The minimum direct gap of Sr2ZrHfO6 (P2_1/c) was to be brought to 4.387 eV, within 0.010 eV, by choosing the biaxial strain in the (001) plane. Each run used r2SCAN in GPAW. Runs were possible only at 0, +0.8, +1.6 and +2.4 %.

The search started at 0 %, which gave 4.450 eV. An initial value above the target, obtained at the limit of the range, left settings on only one side to try. Next was +0.8 %: 4.381 eV. The tolerance was met at this point, and the search for 4.387 eV was complete.